Calculations with PBE+D3(BJ) in the unnamed code are used to find the pressure at which the density of ZnCu2SnO4 (P4mm) equals 5.8 g/cm³ within 0.1 g/cm³. Only the settings 0, 1.5, 3 and 6 GPa are available for calculation, and no values in between can be run.

First, 0 GPa: the run gives 5.5 g/cm³.

It is known that pressure raises the density. Because the current value is too low, the next run used 1.5 GPa and obtained 5.8 g/cm³.

This is within the tolerance. The search is complete after two runs.